For MgZn2O3 (Imm2), we search for the thickness of a film with (010) faces that gives a minimum direct gap of 3.353 eV within 0.030 eV, using HSE06@PBE in GPAW 26.7.0. All structures use geometries that PBEsol relaxed beforehand. For this question, the data set offers runs at 4.8, 9.7, 14.5 and 19.4 Å and nowhere else.

We start at 4.8 Å and obtain 3.960 eV. A value that is too high at the outermost setting leaves only one direction open. The search therefore tries 9.7 Å next and obtains 3.526 eV. The last step goes the right way but not far enough, so the next run moves on to 14.5 Å. It gives 3.370 eV. This value falls within the tolerance of the target, so the search ends here after three runs.